**Exercise: a search through crystals of the CsCl type for a chosen elastic constant C11**

In this exercise, we search 14 crystals of the CsCl type for one with an elastic constant C11 of 258.3 GPa, to within 10.0 GPa. Each candidate is calculated separately with r2SCAN in GPAW 26.7.0. We start from the volume per atom of each candidate, which earlier calculations provide. The values are collected below.

```
candidate  volume per atom (Å³)
LiHg                       18.2
CdAg                       18.7
SrHg                       31.5
CsBr                       40.5
ZnRh                       13.5
GaPd                       14.6
YZn                        22.6
LiMg                       20.3
ZrRu                       17.3
VRu                        13.6
ScCu                       17.0
GaAg                       17.3
NaHg                       25.1
YIn                        26.4
```

Earlier results for crystals of the CsCl type show that those with a larger volume per atom mostly have a lower elastic constant C11. We use this to guide the choice. Starting with ScCu, we get an elastic constant C11 of 140.5 GPa. Too low. Next is ZnRh, whose volume per atom is smaller, at 13.5 Å³. Its result is 252.0 GPa. This lies within the tolerance of the target, so we have found our crystal.